**Ti3NbN4 (Cmmm): setting the lattice parameter c by changing the share of N replaced by C**

The target is a lattice parameter c of 3.0351 Å for Ti3NbN4 (Cmmm), with a tolerance of 0.0005 Å. The share of N replaced by C is varied, and each setting is calculated with r2SCAN in VASP 6.6.1. Only the values 0, 6.25, 12.5 and 25 % can be sampled in the calculations.

At 0 %, the first run gives 3.0248 Å. Run one used the outermost setting, and the value came out too low. The remaining settings are all on one side. The search moved to 12.5 %. This run gave 3.0321 Å. The direction was right, but the step was too small. A run further on, at 25 %, gives 3.0348 Å. This is within the tolerance of the target. The search ends here.